Among 15 crystals that contain boron, we are looking for one whose effective hole mass is 1.60 mₑ, to within 0.08 mₑ. Each candidate is calculated in turn with PBEsol in Quantum ESPRESSO.

Earlier calculations give us a starting point: the band gap of each candidate, shown in the table below.

| candidate | band gap (eV) |
|---|---|
| RbBe2BO3F2 (R32) | 6.080 |
| YSc3B2N6 (Cm) | 2.064 |
| ScBSe3 (R-3c) | 0.825 |
| B3SbAsP (Imm2) | 0.448 |
| Al3B2As3P2 (Imm2) | 0.309 |
| B12SbP (R3m) | 2.554 |
| ScBO3 (R-3c) | 4.267 |
| In2BN3 (P6_3mc) | 0.391 |
| In2BN3 (P3m1) | 0.328 |
| AlBP2 (P3m1) | 0.294 |
| BPC2 (P222_1) | 0.606 |
| Y2ScBN4 (Cm) | 1.698 |
| Ca3LiMgB3N6 (R-3m) | 2.049 |
| InB2N3 (P3m1) | 0.514 |
| VZn2BO6 (R3) | 2.308 |

Earlier results for crystals that contain boron show that those with a larger band gap mostly have a larger effective hole mass as well. We use this to guide the choice among the candidates.

The search opens with B3SbAsP, whose calculated effective hole mass is 0.24 mₑ.

We are too low, which points to a crystal with a larger band gap. With 2.554 eV, B12SbP fits, and it gives 0.65 mₑ.

The value lies below the target, so we turn to ScBO3, whose band gap of 4.267 eV is larger. It comes out at 1.64 mₑ.

This crystal matches the target of 1.60 mₑ, so the search ends after three runs.